## Finding a crystal with a given change in volume per atom among indium-doped crystals that contain nitrogen

Our task is to find, among 10 indium-doped crystals that contain nitrogen, a crystal with a change in volume per atom of 1.86 %, within 0.10 %. Each candidate is calculated in turn with PET-OMat-S, using UPET.

The following table summarises the distance to the site's neighbours for all candidates, as obtained in earlier calculations.

```json
[
  {"candidate": "Ge3N4", "crystal structure": "P31c", "defect": "In-doped, cell of 28 atoms", "mean distance to neighbours (Å)": 2.0739},
  {"candidate": "Nb3Ga3N8", "crystal structure": "P-6", "defect": "In-doped, cell of 28 atoms", "mean distance to neighbours (Å)": 2.1326},
  {"candidate": "HgSiN2", "crystal structure": "R3m", "defect": "In-doped, cell of 28 atoms", "mean distance to neighbours (Å)": 2.0601},
  {"candidate": "Al2Ga4As3N3", "crystal structure": "P3m1", "defect": "In-doped, cell of 36 atoms", "mean distance to neighbours (Å)": 2.3057},
  {"candidate": "Si5GeN8", "crystal structure": "Pm", "defect": "In-doped, cell of 28 atoms", "mean distance to neighbours (Å)": 2.0247},
  {"candidate": "Si2GeN4", "crystal structure": "Cc", "defect": "In-doped, cell of 28 atoms", "mean distance to neighbours (Å)": 2.0736},
  {"candidate": "Si3Ge3N8", "crystal structure": "Pm", "defect": "In-doped, cell of 28 atoms", "mean distance to neighbours (Å)": 2.0309},
  {"candidate": "ZnSiN2", "crystal structure": "R3m", "defect": "In-doped, cell of 28 atoms", "mean distance to neighbours (Å)": 2.0660},
  {"candidate": "Ge2SiN4", "crystal structure": "R3m", "defect": "In-doped, cell of 28 atoms", "mean distance to neighbours (Å)": 2.0443},
  {"candidate": "NbN", "crystal structure": "NiAs type", "defect": "In-doped, cell of 36 atoms", "mean distance to neighbours (Å)": 2.3264}
]
```

For indium-doped crystals that contain nitrogen, earlier results suggest that the distance to the site's neighbours and the change in volume per atom tend to move in opposite directions: a larger distance to the site's neighbours mostly comes with a smaller change in volume per atom. This helps us choose among the candidates.

1. Beginning with In-doped Ge2SiN4, we find a change in volume per atom of 4.10 %.
2. This is too high, so a crystal with a larger distance to the site's neighbours is chosen next: In-doped Nb3Ga3N8, with a distance to the site's neighbours of 2.1326 Å. It gives 2.27 %.
3. As the last result is too high, we pick In-doped Al2Ga4As3N3, whose distance to the site's neighbours of 2.3057 Å is larger, and find 1.36 %.

At this point the search can go no further. The rule we have followed, together with what the calculations have shown, puts the distance to the site's neighbours of the wanted crystal somewhere between 2.1326 Å and 2.3057 Å, yet none of the remaining candidates lies there. Of everything computed in the three runs, the value for In-doped Nb3Ga3N8 came closest, at 2.27 %.